Phonon-limited resistivity at 300 K as the selection criterion among crystals of space group P-6m2 that contain ruthenium

Among 9 crystals of space group P-6m2 that contain ruthenium, one with a phonon-limited resistivity at 300 K of 13.23 μΩ cm, within 0.80 μΩ cm, was sought. Candidates were calculated one after another with r2SCAN in the unnamed code. Values of Drude plasma energy for all candidates were available from earlier calculations and are tabulated below.

| candidate | Drude plasma energy (eV) |
|---|---|
| Ru3Mo | 7.1 |
| RhRu3 | 7.5 |
| NbRuGe | 5.6 |
| RuMoGe | 4.9 |
| NiRu5 | 7.2 |
| CuRu5 | 6.7 |
| TaRuGe | 5.8 |
| PtRu5 | 7.3 |
| CuRu3 | 6.7 |

Among crystals of space group P-6m2 that contain ruthenium, a higher Drude plasma energy had mostly gone with a lower phonon-limited resistivity at 300 K in earlier results. The search used this as a guide, within crystals of space group P-6m2 that contain ruthenium only. Candidate 1, Ru3Mo, gave a phonon-limited resistivity at 300 K of 17.95 μΩ cm. Since the value exceeded the target, PtRu5 was chosen for its higher Drude plasma energy of 7.3 eV. Its result was 11.02 μΩ cm. A straight line through the last two results put the target at a Drude plasma energy of about 7.2 eV. Of the remaining candidates, NiRu5 came nearest (7.2 eV) and gave 11.15 μΩ cm. The search ended without a match. Based on the results so far and the rule that guided the search, the wanted crystal was expected to have a Drude plasma energy between 7.1 eV and 7.2 eV, but no untried candidate fell in that range. The closest result was that of NiRu5, at 11.15 μΩ cm.